Which of 8 sheets that contain selenium has an effective hole mass of 0.172 mₑ, within 0.010 mₑ? The effective hole mass is calculated one candidate at a time with PBE+D3(BJ) in GPAW 26.7.0. The table below lists the band gap of each candidate from earlier calculations.

```json
[
  {"candidate": "PtSnSeS3", "form": "single layer", "band gap (eV)": 1.199},
  {"candidate": "ZrHf3Se8", "form": "2 layers", "band gap (eV)": 0.347},
  {"candidate": "Hf4Se5S3", "form": "2 layers", "band gap (eV)": 0.542},
  {"candidate": "MoSe2", "form": "3 layers", "band gap (eV)": 0.908},
  {"candidate": "Bi2Sb2Te4SeS", "form": "single layer", "band gap (eV)": 0.870},
  {"candidate": "ZrHf3Se3S5", "form": "single layer", "band gap (eV)": 0.638},
  {"candidate": "Sc2BiSbTe2Se4", "form": "single layer", "band gap (eV)": 1.332},
  {"candidate": "Zr2Se3S3", "form": "single layer", "band gap (eV)": 0.467}
]
```

In earlier results for sheets that contain selenium, band gap and effective hole mass mostly rise together. We pick candidates with this in mind.

1. We start with Hf4Se5S3, which gives 0.193 mₑ.
2. The result exceeds the target. We move to Zr2Se3S3, with a smaller band gap of 0.467 eV, and get 0.241 mₑ.
3. Contrary to the rule of thumb, the result for Zr2Se3S3 moved away from the target. The band gap is not the only factor here. We go on. To bring the value down, a crystal with a smaller band gap is chosen. This is ZrHf3Se8 (0.347 eV), which gives 0.176 mₑ.

This crystal matches the target. No further candidates are needed.